**Finding a crystal with a chosen volume per atom among crystals that contain zirconium**

Among 11 crystals that contain zirconium, we want the one that reaches a volume per atom of 19.6 Å³, within 0.3 Å³. We compute the volume per atom with PBE in VASP, one crystal after another. Here is the mean atomic mass for all the candidates, known before we begin:

| candidate | mean atomic mass (u) |
|---|---|
| ZrTiS4 (P4/nbm) | 45 |
| MgZrO3 (Cm) | 33 |
| Zr3S4 (Cmmm) | 57 |
| MgZr4ZnO10 (Amm2) | 38 |
| ZrCoSb (half-Heusler) | 91 |
| Zr3Hf2S10 (R-3m) | 63 |
| Lu2ZrS2N2 (P-6m2) | 76 |
| ZrTiPb2O6 (I4mm) | 65 |
| ZrHfGe2O8 (I-4m2) | 45 |
| ZrBe5 (R32) | 23 |
| Zr2PN (R-3m) | 57 |

We lean on a trend from earlier results. In crystals that contain zirconium, the ones with a higher mean atomic mass mostly show a larger volume per atom, and that tells us where to look.

First up is Zr3Hf2S10. It comes out at 20.3 Å³.

Too high. We move to a lower mean atomic mass and take Zr3S4, whose mean atomic mass is 57 u. It gives 19.7 Å³.

So this is the crystal we are looking for, and we stop after two runs.